This section asks which pressure gives Al4GaInN6 (P3m1) a volume per atom of 10.96 Å³, within 0.03 Å³. Each run is a PBEsol calculation in VASP 6.6.1. The calculations are limited to a fixed set of settings, namely 0, 2.5, 5, 7.5 and 10 GPa.

We start at 10 GPa, which gives 10.85 Å³.
So far the value is too low. Since pressure lowers the volume per atom, the next run moves to the side that this points to, with 5 GPa, and gives 11.11 Å³.
A linear estimate through the two most recent results points to about 7.9 GPa. At 7.5 GPa, the nearest setting available, we get 10.98 Å³.
Since this lies within the tolerance, no further runs are needed.